### Searching crystals of space group R3 for a target formation energy

We look for a crystal with a formation energy of -3.06 eV/atom, give or take 0.10 eV/atom, among 11 crystals of space group R3. The formation energy is computed for one candidate after another, with PBE in CP2K. We already have the mean nearest-neighbour distance for all candidates from earlier calculations. Here they are:

| candidate | mean nearest-neighbour distance (Å) |
|---|---|
| AlGaIn2Se6 | 2.5832 |
| Zn2GePbO6 | 1.9909 |
| La3ScO6 | 2.2346 |
| AlGaBi2O6 | 2.0195 |
| Li2TaNbO6 | 1.9376 |
| Nb3V3GaGe | 2.5481 |
| Co4Si3Ge | 2.3310 |
| LuAl3O6 | 1.9158 |
| Mg2TiGeO6 | 1.9254 |
| InFeBi2O6 | 2.1197 |
| Al4Ni3Pt | 2.4465 |

In earlier results for crystals of space group R3, the ones whose mean nearest-neighbour distance is larger mostly have a formation energy that is higher, so the mean nearest-neighbour distance is a useful guide here.

First up is AlGaBi2O6, with a formation energy of -1.64 eV/atom.

Being too high, this points towards a smaller mean nearest-neighbour distance. The candidate LuAl3O6, with a mean nearest-neighbour distance of 1.9158 Å, gives -3.04 eV/atom.

So this is the one, and no further candidates need checking.